Selecting from films with (010) faces by ionisation energy

Calculations with PBEsol in VASP 6.6.1 are used to search 13 films with (010) faces. The target is an ionisation energy of 6.499 eV, with a tolerance of 0.100 eV. One candidate is calculated at a time. For each candidate, the band gap has already been calculated. We collect these values here.

| candidate | crystal structure | film | band gap (eV) |
|---|---|---|---|
| MgZn2CdTe4(010) | Cm | 6.6 Å | 1.67 |
| Y2Al4Ga3N9(010) | – | 14 Å, Y at the surface | 1.14 |
| MgCd2Te2Se(010) | Cm | 6.7 Å | 1.83 |
| Cd5Te4Se(010) | R3m | 4.5 Å | 1.96 |
| NaLiY2Se4(010) | C2/m | 10.1 Å | 1.37 |
| NaCo2AgO4(010) | C2/m | 5.7 Å | 0.19 |
| In2IBr(010) | Amm2 | 7.0 Å | 1.37 |
| SiGe5(010) | Imm2 | 18.0 Å, H-capped | 0.52 |
| AlGa2In2As5(010) | Cm | 4.1 Å | 1.55 |
| Zn2SO(010) | Cm | 10.4 Å | 1.94 |
| CuAgS(010) | Cmcm | 10.1 Å | 0.32 |
| Al2O3(010) | Pbcn | 9.6 Å | 2.51 |
| AgBi2S3Cl(010) | P2_1/m | 6.0 Å | 0.99 |

Earlier results for films with (010) faces show a pattern. Those with a larger band gap mostly have a higher ionisation energy. This guides the choice of candidates. The search starts with MgCd2Te2Se(010), which gives 5.558 eV. The value is too low. A larger band gap is called for, so Cd5Te4Se(010) comes next (1.96 eV). The result is 5.428 eV. The result for Cd5Te4Se(010) moved away from the target, against the rule of thumb. The band gap is not all that counts. The search continues. As the result falls short of the target, Al2O3(010), with a larger band gap of 2.51 eV, is calculated next and gives 6.430 eV. The result matches the target of 6.499 eV. This crystal is the one sought.